Finding the biaxial strain in the (0001) plane that gives In2SbAs (R3m) a desired mean nearest-neighbour distance

Calculations with PET-OMat-S in UPET 0.3.1 are used to determine the biaxial strain in the (0001) plane at which In2SbAs (R3m) reaches a mean nearest-neighbour distance of 2.736 Å, allowing a deviation of 0.002 Å. Calculations are available only at -2.4, -1.2, 0, +1.2 and +2.4 %, so the answer can be given only in terms of these settings.

A first calculation at 0 % gives a value of 2.731 Å. The present value is too low. Given that stretching a crystal usually moves its atoms apart, the appropriate step is towards +2.4 %, and the run at that setting returned 2.756 Å. Because the results at 0 % and +2.4 % lie on either side of the target, +1.2 %, a setting between the two, is chosen next, and it gives 2.743 Å. At this point the search stops without success. The results for 0 % and +1.2 % enclose the target of 2.736 Å, yet these neighbouring settings both miss the tolerance. Of the two, 0 % comes closest with 2.731 Å, and a linear estimate between them puts the target at approximately +0.5 %.

For reference, the table that follows lists every run discussed so far, arranged in the sequence in which it was performed.

```
strain (%)	mean nearest-neighbour distance (Å)
0	2.731
2.4	2.756
1.2	2.743
```